# Search among crystals of space group Amm2 for a set longitudinal speed of sound

Search among 14 crystals of space group Amm2 for a longitudinal speed of sound of 5.610 km/s, tolerance 0.200 km/s. Method: GFN1-xTB in tblite, one candidate per run.

The candidates and their mean nearest-neighbour distance, as found in earlier calculations, are as follows.

```
candidate   mean nearest-neighbour distance (Å)
GeSnC14                                  1.6228
Al2Ga2SbP3                               2.4199
TiSi3C4                                  1.9257
HfSi3C4                                  1.9531
Si5SnC2                                  2.0992
B2PN                                     1.5717
B4SbP3                                   2.0017
GaIn3AsN3                                2.1567
Si5Ge2Sn                                 2.4460
Al4AsP3                                  2.3924
Al4SbP3                                  2.3936
B4BiP3                                   2.0208
Ga4SbP3                                  2.4612
In4AsP3                                  2.5866
```

Guide for the choice: among crystals of space group Amm2, a larger mean nearest-neighbour distance has mostly come with a lower longitudinal speed of sound in earlier results. We start with In4AsP3. Result: 4.388 km/s. Too low. We choose Al2Ga2SbP3, with a smaller mean nearest-neighbour distance of 2.4199 Å. It gives 5.531 km/s. The target was 5.610 km/s. This crystal meets it, so the search stops.